### Screening sheets that contain gallium for a given interlayer binding energy

Which of 8 sheets that contain gallium has an interlayer binding energy of 0.3002 J/m², within 0.0030 J/m²? To answer this, I calculated the interlayer binding energy of one candidate after another with PET-MAD-S 1.6+D3(BJ) in UPET 0.3.1.

From earlier calculations, I have the following values of layer spacing for the candidates.

```
candidate                           form  layer spacing (Å)
GaInS2               parallel, S over Ga              7.946
GaSe       turned 180°, Se over a hollow              7.979
GaS               turned 180°, S over Ga              7.748
GaSbSe2S             parallel, Se over S              9.935
GaInTe2          turned 180°, Te over Te              9.482
GaInSeS        parallel, S over a hollow              8.056
Ga2TeSe       parallel, Se over a hollow              8.245
GaInSe2             parallel, Se over Ga              8.206
```

Among sheets that contain gallium, a larger layer spacing has mostly gone with a lower interlayer binding energy in earlier results, and I chose candidates accordingly.

The interlayer binding energy of GaS, the first candidate, is 0.3045 J/m². To bring the result down, I turned to GaInS2, which has a larger layer spacing of 7.946 Å. Its result is 0.2995 J/m². With this result, the crystal meets the target value 0.3002 J/m², and no further candidates were needed.